The question is at which share of Sb replaced by As the lattice parameter b of Al2SbP (P-4m2) reaches 5.7293 Å, within 0.0100 Å. Calculations with PET-MAD-S 1.6 in UPET 0.3.1 answer it. Calculations are available only at 0, 33.3, 66.7 and 100 %, so the answer must be chosen from these settings.

A first calculation at 0 % yields 5.7985 Å. The opening run, at the outermost setting, returned a value that is too high. The remaining candidates all lie on one side of it, so 66.7 % follows, with a result of 5.6601 Å. A straight line through the last two runs reaches the target near 33 %. The nearest available setting, 33.3 %, gives 5.7348 Å. The result is within the tolerance, which ends the search after three runs.